Finding the strain along [010] under uniaxial stress that gives AlGa2In2N5 (C222_1) a chosen uniaxial stress

Problem: find the strain along [010] under uniaxial stress for which the calculated uniaxial stress of AlGa2In2N5 (C222_1) lies within 0.10 GPa of 1.28 GPa. Method: PBE, in VASP. Only the following settings are available for runs: -1, -0.5, +0.5 and +1 %.

At -0.5 %, the starting point, the result is -0.61 GPa. Because more stretching needs more tensile stress, a result that is too low points toward +0.5 %. Running at +0.5 %, we obtain 0.64 GPa. The linear estimate from the last two runs is about +1.01 %. The nearest setting we can use is +1 %, and it yields 1.28 GPa. This result is close enough to the target of 1.28 GPa, and we stop here after three runs.